Search for the biaxial strain in its plane that yields a target mean nearest-neighbour distance in NbPtS4 (single layer)

This search addresses the biaxial strain in its plane at which NbPtS4 (single layer) attains a mean nearest-neighbour distance of 2.429 Å (tolerance 0.001 Å), using tblite at the GFN1-xTB level. No settings other than 0, +1.2, +2.4 and +4.8 % were available for the calculations.

A value of 2.423 Å results from the initial calculation at 0 %. Because stretching a crystal usually moves its atoms apart and the current value was too low, +2.4 % was chosen for the next run, giving 2.436 Å. The target is estimated at roughly +1.1 % by a straight line through the last two points. The calculation is performed at the nearest available setting, +1.2 %, giving 2.429 Å. The target of 2.429 Å is thus met within the tolerance, and no further runs were required.